### Searching crystals of four elements for a target effective electron mass

Using PBE in VASP, we go through 10 crystals of four elements one by one, looking for an effective electron mass of 0.25 mₑ within 0.01 mₑ. Below is the band gap of each candidate, as found in earlier calculations.

| candidate | structure | band gap (eV) |
|---|---|---|
| Al2Ga3InN6 | P-4m2 | 1.37 |
| Zn2Cd2TeSe3 | Fmm2 | 0.60 |
| YSc4GaN6 | P2/m | 0.33 |
| Na3Li4AgSe4 | P-43m | 1.80 |
| SrNbAsO6 | P312 | 2.27 |
| ZnIn4HgO8 | F-43m | 0.52 |
| Zn3CdSe2S2 | Pm | 0.84 |
| Ca2ZrSnO6 | Pmm2 | 2.43 |
| HfTiGe2O8 | Immm | 1.42 |
| GeSn3Bi4O14 | R-3m | 2.66 |

Among crystals of four elements, a larger band gap has mostly gone with a larger effective electron mass in earlier results. We use that to guide the choice.

We start with HfTiGe2O8, which gives an effective electron mass of 0.45 mₑ.

The value lies above the target, and ZnIn4HgO8, whose band gap of 0.52 eV is smaller, is tried next. The result is 0.11 mₑ.

Following a straight line through the two latest results, we aim for a band gap of about 0.89 eV. That points to Zn3CdSe2S2 (0.84 eV), which gives 0.11 mₑ.

Below the target. Al2Ga3InN6 has a larger band gap, 1.37 eV, and gives 0.19 mₑ.

We are closing this search with no hit. Judging by the results so far and the rule we searched by, the band gap of the wanted crystal should lie between 1.37 eV and 1.42 eV. None of the untried candidates has a band gap in that interval. The closest was Al2Ga3InN6, with 0.19 mₑ.